Question: at which biaxial strain in the (10-10) plane does the mean nearest-neighbour distance of YMnO3 (P6_3/mmc) reach 2.0167 Å, within 0.0009 Å? Calculations with PET-OMat-S in UPET are used to answer it. Runs are available only at -1, 0, +1 and +2 %.

The first run, at 0 %, gives 2.0125 Å.

At this stage the value is too low. Given that stretching a crystal usually moves its atoms apart, +2 % is the setting to try. It returns 2.0206 Å.

On a linear estimate the target lies at about +1.0 %. Running at the nearest available setting, +1 %, yields 2.0173 Å.

That meets the target: at +1 %, the result is 2.0173 Å, after three runs in total.